### Screening crystals that contain beryllium for a given band gap

The aim of this search is a band gap of 1.665 eV within 0.200 eV among 9 crystals that contain beryllium. The band gap of each candidate was calculated individually with PBE+D3(BJ) in VASP 6.6.1.

The mean nearest-neighbour distance of each candidate is known from earlier calculations and is listed below.

| candidate | structure | mean nearest-neighbour distance (Å) |
|---|---|---|
| BeO | zinc blende | 1.645 |
| TiBeBi2O6 | P4mm | 1.892 |
| BeSO4 | F-43m | 1.486 |
| BeBrCl | Pban | 2.094 |
| BeTe | rock salt | 2.638 |
| BeTe | zinc blende | 2.419 |
| BeCdSeS | P3m1 | 2.278 |
| ZnBeTeSe | Pmm2 | 2.467 |
| ZnBe2CdTe4 | Cm | 2.496 |

For crystals that contain beryllium, earlier calculations show that the band gap mostly falls as the mean nearest-neighbour distance rises: a larger mean nearest-neighbour distance usually comes with a smaller band gap. This guided my choice.

For the first candidate, BeCdSeS, the calculation gives 0.983 eV. Because this is too low, I picked TiBeBi2O6 next, with a smaller mean nearest-neighbour distance (1.892 Å). The calculation yields 1.693 eV. With this result, the crystal meets the target value 1.665 eV, and no further candidates were needed.